At which pressure does the volume per atom of NbCoO4 (Cmmm) come to 9.870 Å³, within 0.030 Å³? This is determined by calculations with PBEsol in GPAW. The available settings are limited to 0, 5, 10 and 15 GPa, and no runs are possible in between.

A first run at 10 GPa gives a value of 9.691 Å³.
The result so far is too low, and pressure lowers the volume per atom. On that basis the search continues with 0 GPa, which returns 10.055 Å³.
Fitting a straight line to the last two results puts the target near 5.1 GPa. A run at 5 GPa, the nearest available setting, yields 9.863 Å³.
The search ends here, since the result is close enough to the target. Total: three runs.